Target mean nearest-neighbour distance: a search over crystals that contain aluminium

We searched 8 crystals that contain aluminium for a mean nearest-neighbour distance of 2.500 Å within 0.020 Å, calculating one candidate at a time with SevenNet-l3i5 in SevenNet 0.13.0. The known mean atomic mass of each candidate:

| candidate | structure | mean atomic mass (u) |
|---|---|---|
| AlCdS2Cl | P2/m | 48 |
| AlInAsP | R3m | 62 |
| AlCu | CsCl type | 45 |
| Al3InAs2P2 | Pmm2 | 51 |
| Al2Cd4AgIr | R3m | 100 |
| Zr2HfAlN4 | I-4m2 | 55 |
| Al4CSN2 | I-42m | 23 |
| GaAlN2 | R3m | 31 |

Earlier results show that, for crystals that contain aluminium, the mean nearest-neighbour distance is mostly larger when the mean atomic mass is higher. This guides which candidate comes next.

The search begins with Al4CSN2, at 1.981 Å.

Too low. Next is AlInAsP, with the higher mean atomic mass of 62 u, giving 2.493 Å.

The target, 2.500 Å, is met within tolerance, so the search ends with this crystal after two runs.